The aim here is to find the share of Te replaced by Se at which the formation energy of BiSbTe3 (single layer) reaches −0.1523 eV/atom within 0.0080 eV/atom, using PET-OMAD-S calculations in UPET. Runs are available at 0, 16.7, 66.7, 83.3 and 100 % and at no other settings, which means the setting in question can only be one of these.

The first run, at 16.7 %, gives −0.1709 eV/atom. Since the value is too low and one run cannot indicate the direction, a second calculation is carried out at 83.3 %, with a result of −0.2595 eV/atom.

From a straight line through the last two runs, the target should be reached at about 3 %. The next run is therefore made at 0 %, the nearest setting available, and gives −0.1512 eV/atom. This lies within the tolerance, so the search ends here after three runs.